Screening crystals that contain barium for a specified volume per atom

The aim is to identify, among 9 crystals that contain barium, a crystal whose volume per atom is 44.251 Å³ to within 0.600 Å³. Candidates are calculated one after another with PET-MAD-S 1.6 using UPET. The mean atomic mass of each candidate is already known and is listed below.

| candidate | mean atomic mass (u) |
|---|---|
| BaSiGe (I4_1md) | 79.35 |
| Ba2Bi (I4/mmm) | 161.21 |
| Ba2HI2F (P-4m2) | 91.41 |
| Ba2Hf2N3F3 (P-4m2) | 73.07 |
| BaHfSi3O9 (P-6c2) | 38.86 |
| BaTiF6 (P2/m) | 37.40 |
| BaLaCd10 (Pmmm) | 116.69 |
| Ba2YCu3O7 (Pmmm) | 51.25 |
| Ba3HfSn2O9 (P-3m1) | 64.79 |

Earlier results for crystals that contain barium show that those with a higher mean atomic mass mostly have a larger volume per atom. This guides the choice of the next candidate.

1. Calculated first, BaHfSi3O9 has a volume per atom of 14.195 Å³.
2. Too low, so the search moves to a higher mean atomic mass. Ba2Bi, with 161.21 u, gives 44.606 Å³.

This value lies within the tolerance, which identifies the crystal sought. The search stops after two runs.